We look for the pressure that brings the maximum zone-centre phonon frequency without LO shift of ScB2 (P6/mmm) to 774.21 cm⁻¹, to within 1.00 cm⁻¹, with r2SCAN calculations run in the unnamed code. You can run the calculation at 0, 1.5, 3 and 6 GPa, but at no other setting.

At 0 GPa, the first result is 758.94 cm⁻¹. An extreme setting was tried first. Its result falls short of the target, which leaves settings on one side only. Next: 3 GPa, with 773.77 cm⁻¹. The result is close enough to 774.21 cm⁻¹, and the search ends here.